**Searching crystals that contain gallium for a target Debye temperature**

Calculations with PBEsol in VASP, made for one candidate at a time, are to find which of 11 crystals that contain gallium has a Debye temperature of 536 K, within 20 K.

From earlier calculations, the mean nearest-neighbour distances of the candidates are as follows.

| candidate | structure | mean nearest-neighbour distance (Å) |
|---|---|---|
| GaIn3H12 | R-3m | 1.841 |
| GaAgHg2Te4 | I-4 | 2.700 |
| GaIn3N4 | Pm-3m | 2.285 |
| Al3GaSb4 | Pm | 2.659 |
| Al4GaInAs6 | C222 | 2.471 |
| AlGa3In2N6 | P31m | 1.950 |
| Sc5GaN6 | C2/m | 2.203 |
| Al3GaO6 | R3 | 1.873 |
| AlGaIn3P5 | Imm2 | 2.444 |
| MgScGaO4 | Imma | 2.007 |
| GaAlN2 | R-3m | 2.055 |

For crystals that contain gallium, previous results indicate that the Debye temperature is mostly lower where the mean nearest-neighbour distance is larger. The search uses this to select candidates.

The calculation for the first candidate, Sc5GaN6, yields 814 K. Since the value is too high, Al4GaInAs6 is chosen next for its larger mean nearest-neighbour distance of 2.471 Å. It yields 339 K. The last two results, joined by a straight line, point to a mean nearest-neighbour distance of about 2.360 Å. The next candidate is GaIn3N4, whose mean nearest-neighbour distance of 2.285 Å comes closest, and it gives 524 K. With this result the search is complete after three runs, and this crystal is the one sought.